Among 9 crystals of space group P3m1 that contain phosphorus, which reaches an elastic constant C13 of 41 GPa to within 1 GPa? Unnamed-code calculations with PBEsol, one candidate at a time, will tell. For every candidate, the volume per atom is already available from previous calculations and is listed below.

| candidate | volume per atom (Å³) |
|---|---|
| Al4SbAs2P | 23.66 |
| Ga6As5P | 22.20 |
| Al6Sb3As2P | 25.47 |
| In6SbP5 | 26.80 |
| In2SbP | 29.80 |
| B4PN3 | 7.13 |
| Al2Ga4Sb3P3 | 24.37 |
| Ga3As2P | 21.77 |
| Al3AsPN | 17.54 |

The volume per atom serves as a guide here, since earlier results for crystals of space group P3m1 that contain phosphorus show that a larger volume per atom mostly comes with a lower elastic constant C13.

We start with Ga6As5P and obtain 30 GPa. The value falls short of the target, so the next candidate has a smaller volume per atom. Ga3As2P, at 21.77 Å³, gives 35 GPa. Below the target. Next is Al3AsPN, whose volume per atom is smaller at 17.54 Å³, with a result of 57 GPa. After three runs, the search ends without a match. The results so far and the search rule place the wanted volume per atom between 17.54 Å³ and 21.77 Å³, but none of the untried candidates falls in that range. The closest result was that of Ga3As2P, at 35 GPa.